### Sr2IBrCl2 (R3m): biaxial strain in the (0001) plane required for a target band gap

At which biaxial strain in the (0001) plane does the band gap of Sr2IBrCl2 (R3m) come to 4.305 eV, within 0.008 eV? This is determined with PBE in VASP. Computations were restricted to 0, +1.2, +2.4 and +3.6 %.

A first run at 0 % gives 4.240 eV. The first run, at the limit of the available settings, gave too low a value. Only the settings on one side are left, and +1.2 % is tried next: 4.301 eV. This lies within tolerance, so the search stops after two runs.